At which biaxial strain in the (0001) plane does Ca2AsCl (P3m1) reach a minimum direct gap of 2.742 eV, within 0.010 eV? We determine this by G0W0@PBE calculations with VASP 6.6.1. Before these calculations, all structures were relaxed with PBEsol. The runs can only be carried out at the following settings: -1.5, 0, +1.5 and +3 %.

The starting point is 0 %, with a result of 2.583 eV.

That is too low. With one run we cannot tell which way to go, so a second run is made at −1.5 %. It gives 2.473 eV.

The last two runs, joined by a straight line, point to roughly +2.2 %. At +1.5 %, the nearest setting available, the result is 2.672 eV.

A straight line through the two latest points gives about +2.6 %. We run the nearest available setting, +3 %, and get 2.739 eV.

The target is reached within the tolerance after four runs, and the search is complete.